Among 14 crystals that contain lanthanum, the aim is one with a refractive index of 2.518, give or take 0.030. The refractive index is calculated with PBEsol in VASP 6.6.1 for one candidate after another.

Earlier calculations already give the minimum direct gap of each candidate, as the table shows.

```json
[
  {"candidate": "LaCl3 (P6_3/m)", "minimum direct gap (eV)": 4.05},
  {"candidate": "RbLaO2 (R-3m)", "minimum direct gap (eV)": 3.35},
  {"candidate": "LaClO (P4/nmm)", "minimum direct gap (eV)": 3.96},
  {"candidate": "LaScO3 (R-3c)", "minimum direct gap (eV)": 4.02},
  {"candidate": "NaLaTi2O6 (I-42m)", "minimum direct gap (eV)": 2.08},
  {"candidate": "CaLa2S4 (I-42d)", "minimum direct gap (eV)": 2.03},
  {"candidate": "Cs2LiLaCl6 (Fm-3m)", "minimum direct gap (eV)": 4.83},
  {"candidate": "LaVO4 (I4_1/amd)", "minimum direct gap (eV)": 3.04},
  {"candidate": "La2LuScO6 (P-6m2)", "minimum direct gap (eV)": 3.34},
  {"candidate": "SrLaAlO4 (I4mm)", "minimum direct gap (eV)": 3.22},
  {"candidate": "La2Ti2O7 (Fd-3m)", "minimum direct gap (eV)": 2.87},
  {"candidate": "La4TeSO4 (Cmmm)", "minimum direct gap (eV)": 2.40},
  {"candidate": "LiLaO2 (P6_3/mmc)", "minimum direct gap (eV)": 3.33},
  {"candidate": "LaAl2InO6 (R32)", "minimum direct gap (eV)": 1.96}
]
```

Previous results offer a hint for crystals that contain lanthanum: where the minimum direct gap is larger, the refractive index is mostly lower.

The search starts with LaCl3, which gives 1.981. To bring the value up, a crystal with a smaller minimum direct gap is chosen: La4TeSO4, at 2.40 eV. It gives 2.527. That matches the target of 2.518, so this crystal is the one sought.